Search over strain along [010] under uniaxial stress for a set uniaxial stress in Nb12Al3In (Pmmm)

SevenNet-l3i5 calculations in SevenNet 0.13.0 are used to find the strain along [010] under uniaxial stress that gives Nb12Al3In (Pmmm) a uniaxial stress of 1.152 GPa. A result within 0.200 GPa counts as a match. Runs are available only at -1.5, -0.75, +0.75 and +1.5 %.

The search starts at +1.5 %. The result there is 2.251 GPa. The value so far is too high. It is known that more stretching needs more tensile stress. The next setting is therefore -0.75 %. It gives -1.247 GPa. By a straight line through the last two results, the target lies at about +0.79 %. +0.75 % is the nearest setting that can be used. It gives 1.159 GPa. The result meets the target within the tolerance. No further runs are needed.